For C (single layer), the biaxial strain in its plane giving a mean nearest-neighbour distance of 1.443 Å, within 0.002 Å, is located through SCC-DFTB+LJ calculations in DFTB+ 25.1. Calculations can be set up at -1.6, -0.8, 0, +0.8 and +1.6 % and at no other settings.

The search begins at 0 %, with a result of 1.430 Å. The current value is too low, and stretching a crystal usually moves its atoms apart. The search therefore moves to +0.8 %. The result there is 1.442 Å. This is close enough to 1.443 Å. The search is complete.